Runs with PBEsol in the unnamed code search for the biaxial strain in the (001) plane that brings the electron mean free path at 300 K of NiB (Cmcm) to 11.6 nm, within 0.1 nm. Runs are possible only at 0, +1, +2 and +3 %.

At +3 %, the first result is 10.5 nm. Already at an end of the range, the first run gave a value that is too low. That leaves settings on one side only. Next is +1 %, which gives 11.4 nm. Right direction, too short a step. Moving on to 0 % gives 11.7 nm. With 11.7 nm, the run at 0 % meets the target. This took three runs in all.